The target is a mean nearest-neighbour distance of 1.4744 Å for MgCO3 (R-3c), within 0.0007 Å, and the variable to adjust is the biaxial strain in the (0001) plane. Each run was a calculation with optB88-vdW in SIESTA. For this part of the report, the only settings that could be modelled were 0, +1, +2 and +3 %.

Starting at +2 % gives a value of 1.4788 Å.

It is known that stretching a crystal usually moves its atoms apart. As the result up to this point was too high, this pointed towards +1 %, which gave 1.4743 Å. As this falls within the tolerance, no further runs were needed.